Screening films that contain zirconium by ionisation energy: a guide for beginners

Suppose we need a crystal with an ionisation energy of 6.5 eV, within 0.1 eV, and we have 12 films that contain zirconium to choose from. The ionisation energy is calculated with HSE06@PBE in GPAW, one candidate at a time. For these calculations we started from crystal structures that had been relaxed with r2SCAN.

Before we start, it helps to look at what earlier calculations tell us. The following table gives the band gap for each candidate.

```
candidate     crystal structure    film  band gap (eV)
ZrHfO4(010)                Pmmn   7.1 Å          5.459
ZrSO(100)                P4/nmm   9.0 Å          2.682
ZrSiO4(110)            I4_1/amd   4.7 Å          5.907
ZrO2(100)              P4_2/nmc   7.2 Å          5.369
ZrSeS(110)                 Imma   8.0 Å          1.500
BaZrS3(100)                Pnma  14.2 Å          2.353
ZrSeO(100)               P4/nmm   3.6 Å          2.397
Cs2ZrI6(111)              Fm-3m  20.0 Å          3.095
ZrGeO4(010)                Cmmm   6.7 Å          3.661
ZrHfS4(100)               I-4m2   7.6 Å          1.877
ZrHfSe4(010)             P2_1/m   5.9 Å          1.591
ZrHf3O8(100)               Cmmm  10.3 Å          4.593
```

We can let earlier results guide the search. Among films that contain zirconium, those with a larger band gap have mostly also shown a higher ionisation energy. The first candidate is ZrGeO4(010), and the calculation gives an ionisation energy of 8.8 eV. To bring the value down toward the target, we pick a crystal with a smaller band gap, namely ZrSeS(110) with 1.500 eV. It yields 6.1 eV. A linear estimate from the last two results gives a band gap of about 1.820 eV. The closest remaining candidate is ZrHfS4(100), at 1.877 eV. The result is 6.3 eV. Estimate by straight line: band gap ≈ 2.254 eV. Next BaZrS3(100) (2.353 eV): 6.5 eV. With this result we have found the crystal we were after, and no further calculations are needed. In total, the search for 6.5 eV took four runs.